## Searching crystals of the Cu3Au type for a given maximum zone-centre phonon frequency without LO shift

The question is which of 14 crystals of the Cu3Au type has a maximum zone-centre phonon frequency without LO shift of 196.6 cm⁻¹, within 5.0 cm⁻¹. The maximum zone-centre phonon frequency without LO shift is calculated with PBEsol in SIESTA 5.4.2, for one candidate at a time. For each candidate, the known mean atomic mass is listed below.

| candidate | mean atomic mass (u) |
|---|---|
| ScGa3 | 64 |
| LaGa3 | 87 |
| TaRh3 | 122 |
| AuSn3 | 138 |
| ZrGa3 | 75 |
| LuGa3 | 96 |
| GaRu3 | 93 |
| Au3Pd | 174 |
| InNi3 | 73 |
| NaPb3 | 161 |
| InAu3 | 176 |
| NaGe3 | 60 |
| AuRh3 | 126 |
| YGa3 | 75 |

Earlier work on crystals of the Cu3Au type gives a rule. A higher mean atomic mass mostly means a lower maximum zone-centre phonon frequency without LO shift. The search follows this rule.

NaGe3 is the first candidate. Its maximum zone-centre phonon frequency without LO shift is 243.2 cm⁻¹. This lies above the target. A crystal with a higher mean atomic mass is tried next: LuGa3, at 96 u. The result is 195.3 cm⁻¹. So this crystal meets the target of 196.6 cm⁻¹. The search stops.